Finding the strain along [100] under uniaxial stress for a set volume per atom in Zr2Ru3MoSi3 (Amm2)

The search varies the strain along [100] under uniaxial stress until the volume per atom of Zr2Ru3MoSi3 (Amm2) matches 15.341 Å³ within 0.008 Å³, using PET-OMat-S in UPET. Runs are possible at -2, -1, 0, +1 and +2 % only.

Starting at 0 %, the calculation gives 15.375 Å³.

The value so far is too high. Since stretching a crystal usually gives it more volume, the search moves to -1 %, which gives 15.342 Å³. With this result inside the tolerance, the search concludes after two runs.